I looked for the share of Zr replaced by Hf at which Zr3TiO8 (I-42m) has a mean nearest-neighbour distance of 1.9765 Å, within 0.0002 Å. The runs used PBE in CP2K. Keep in mind that the settings are limited to 0, 33.3, 66.7 and 100 %.

I started at 66.7 %. That gave 1.9770 Å. The value was too high. With one point I didn't know the direction, so I tried 33.3 %. That gave 1.9937 Å. That went the wrong way. So I tried 100 %, on the other side. It gave 1.9764 Å. This lies within the tolerance of the target. The search took three runs.